The goal is the share of Co replaced by Ru at which Co2NiRh (Pmm2) has a density of states near the Fermi level of 1.347 states/eV per atom, to within 0.010 states/eV per atom. Runs use PBE in VASP. Runs are only possible at the settings 0, 6.25, 12.5 and 25 %.

At 0 %, the calculation gives 1.150 states/eV per atom. Since the first run already sat at the end of the range and fell short of the target, only settings on one side are left. Next is 6.25 %: 1.200 states/eV per atom. A straight line through the last two runs reaches the target at about 24.6 %. The nearest available setting is 25 %, which gives 1.351 states/eV per atom. The search ends at 25 % with 1.351 states/eV per atom, matching 1.347 states/eV per atom, after three runs.